The target was an ionisation energy of 5.2 eV, within 0.1 eV, among 12 films that contain sulfur. Each candidate was calculated separately with HSE06@PBE in GPAW. Structural relaxation had been carried out earlier with a different method, PBEsol. Before the search, the band gap of each candidate was known from earlier calculations. The values were these.

```
candidate       crystal structure    film  band gap (eV)
InBiS3(010)                P2_1/m   5.8 Å          1.959
AgBiS2(11-20)                R-3m   8.0 Å          1.459
PbS(001)                rock salt  17.7 Å          1.322
GeSnSeS(11-20)                R3m   8.0 Å          1.236
Zn2CdSeS2(100)               Imm2   3.9 Å          3.340
GaBSO2(010)                  Ima2  13.5 Å          2.248
SrSO3(010)                 P2_1/m  15.7 Å          5.489
SrSnS3(010)                  Pnma   7.7 Å          1.925
MgZnS2(11-20)                 R3m   7.8 Å          3.993
BiSI(010)                    Pnma   8.3 Å          2.772
NaBiSeS(11-20)                R3m   6.1 Å          1.271
NaBiS2(11-20)                R-3m   8.0 Å          2.503
```

For films that contain sulfur, earlier results showed that the ionisation energy was mostly higher where the band gap was larger. The search made use of this.

The search started with GaBSO2(010), for which the result was 7.0 eV. Since the value was above the target, the search moved to a smaller band gap with GeSnSeS(11-20), at 1.236 eV, which gave 4.9 eV. From the last two results, a straight line gave a band gap of roughly 1.381 eV for the target. PbS(001), with 1.322 eV, was nearest among those left and gave 4.6 eV. With PbS(001), the result went the wrong way despite the rule of thumb, which showed that the band gap alone did not settle the matter. The search was continued. A result that low called for a larger band gap. The next candidate, SrSnS3(010), with a band gap of 1.925 eV, gave 6.1 eV. A straight line through the last two results put the target at a band gap of about 1.563 eV. Of the remaining candidates, AgBiS2(11-20) (1.459 eV) came nearest and gave 5.2 eV. The result matched the target of 5.2 eV within the tolerance, so this crystal was the one sought.